# Matching a target density of HfTi4N5 (Immm) through adjustment of the pressure

The aim is to determine the pressure at which the density of HfTi4N5 (Immm) reaches 7.650 g/cm³ to within 0.020 g/cm³. The question is addressed through calculations with SevenNet-l3i5 in SevenNet. Runs were possible at 0, 4, 8, 12 and 16 GPa only, and the discussion below is confined to these settings.

The search begins at 0 GPa, where the result is 7.261 g/cm³. At 4 GPa, the calculation gives 7.362 g/cm³. This setting was selected because the preceding value was too low and because pressure raises the density. The straight line defined by the last two results crosses the target at roughly 15.4 GPa. The run at 16 GPa, the nearest setting, gives 7.638 g/cm³. This lies within the tolerance, and the search therefore ends after three runs.